## Crystals that contain titanium: selection by maximum zone-centre phonon frequency without LO shift

Which of 14 crystals that contain titanium has a maximum zone-centre phonon frequency without LO shift of 403 cm⁻¹, within 20 cm⁻¹? The maximum zone-centre phonon frequency without LO shift is calculated with MACE-MPA-0 in MACE, one candidate at a time.

The following table lists the mean atomic mass of each candidate, which is already known.

| candidate | mean atomic mass (u) |
|---|---|
| TiRuSi4 (R-3m) | 43.55 |
| TiTaNbRu3 (P4mm) | 104.16 |
| Sr2TiPbO6 (Amm2) | 52.63 |
| TiTaRu2 (P4/mmm) | 107.74 |
| SrMgTi2O6 (I-42m) | 30.37 |
| TiRu6Si3Ge3 (P3m1) | 73.57 |
| TiSnPb2O6 (Pm) | 67.70 |
| SrMgTi2O6 (I4mm) | 30.37 |
| ZrTi2TaN4 (P4mm) | 52.99 |
| TiAlCu2 (P4mm) | 50.49 |
| Ti4Al2PC (P-3m1) | 36.05 |
| Ti2HgC2 (P4mm) | 64.07 |
| TiW2 (Fmmm) | 138.52 |
| TiO2 (P2_1/c) | 26.62 |

The choice is guided by earlier results for crystals that contain titanium: in these, a higher mean atomic mass mostly accompanies a lower maximum zone-centre phonon frequency without LO shift.

The search begins with ZrTi2TaN4. Its maximum zone-centre phonon frequency without LO shift is calculated as 590 cm⁻¹. The value lies above the target. The next candidate has a higher mean atomic mass: TiSnPb2O6, at 67.70 u, which gives 678 cm⁻¹. With TiSnPb2O6, the value moved the wrong way, despite the guide. The mean atomic mass does not account for everything, and further candidates are calculated. Since the result is too high, TiTaRu2 is chosen next for its higher mean atomic mass of 107.74 u. The result is 269 cm⁻¹. Drawing a straight line through the two latest results gives a mean atomic mass of about 94.62 u. TiTaNbRu3, with 104.16 u, is closest among those left and yields 267 cm⁻¹. Contrary to expectation, the result for TiTaNbRu3 moved away from the target. This shows that the mean atomic mass alone is not decisive. The search proceeds. As the value is below the target, TiRu6Si3Ge3 is tried next, having a lower mean atomic mass (73.57 u). It yields 416 cm⁻¹. This matches the target of 403 cm⁻¹ within the tolerance, so the search is complete.